The aim is a minimum direct gap of 0.724 eV for PtBrCl (Cc), within 0.004 eV, by changing the biaxial strain in the (010) plane. Each setting was calculated with LDA, using PySCF 2.15.1. For the crystal structures, a relaxation with another method, rev-vdW-DF2, was done first. Keep in mind that we can only run the calculations at 0, +0.5, +1 and +1.5 %, so the answer has to be one of those settings.

A first run at +0.5 % gives 0.774 eV.

That is too high, and one run alone does not tell which way to go, so the second run is at +1.5 %. It gives 0.724 eV.

This is close enough to the target of 0.724 eV, and the search ends after two runs.